At which biaxial strain in the (001) plane does the in-plane stress of SiCO4 (P2_1) come to 3.382 GPa, within a tolerance of 0.300 GPa? This is established through calculations with PBEsol using VASP. The set of permitted settings comprises -2.4, -1.2, +1.2 and +2.4 % and nothing beyond these.

The search begins at -1.2 %, where the result is -1.789 GPa.

The result so far is too low. The relation that more stretching needs more tensile stress determines the side on which the search continues, and the calculation at +1.2 % yields 1.690 GPa.

Drawing a straight line through the two most recent runs gives an estimate of about +2.4 %. Of the available settings, +2.4 % lies nearest, and the run there gives 3.240 GPa.

This value lies within the tolerance, and the search concludes.